### Finding a crystal with a chosen net spin moment per atom among crystals that contain manganese

In this example we had 11 crystals that contain manganese and wanted to find one with a net spin moment per atom of 0.9 μB, within 0.1 μB. We calculated the net spin moment per atom with RPBE in VASP, one candidate at a time. As a first step, done beforehand, the crystal structures had been relaxed with PBE. For each candidate, the density of states near the Fermi level was available from earlier calculations, and we gathered these values into the table below.

| candidate | structure | DOS within 0.2 eV of the Fermi level (states/eV per atom) |
|---|---|---|
| MnZnPd2 | Pmmm | 0.30 |
| Cs2MnAuCl6 | P-3m1 | 0.51 |
| MnFe5Ge2Sn2 | Cm | 0.54 |
| Mn6SiGe | P4/mmm | 1.07 |
| LaMnO3 | cubic perovskite | 0.23 |
| Mn3Ga2Fe3C2 | P-4m2 | 0.75 |
| MnFe3 | Cmmm | 1.00 |
| MnGaGe | P4/nmm | 0.53 |
| MnCrTl2Cl6 | P4/mmm | 0.09 |
| MnPt3 | Cu3Au type | 0.80 |
| MnFeCo3Pd3 | P4mm | 0.94 |

Among crystals that contain manganese, a higher density of states near the Fermi level had mostly gone together with a larger net spin moment per atom in earlier results. This pattern helped us decide which candidate to try.

The search started with MnFeCo3Pd3. The calculation gave 1.6 μB. We were above the target. Following the rule of thumb, we tried Cs2MnAuCl6, whose density of states near the Fermi level of 0.51 states/eV per atom is lower. The result was 0.4 μB. The last two results defined a straight line, which met the target at a density of states near the Fermi level of about 0.69 states/eV per atom. We chose Mn3Ga2Fe3C2 (0.75 states/eV per atom) as the closest match and obtained 0.9 μB. This crystal met the target of 0.9 μB within the tolerance, so we stopped.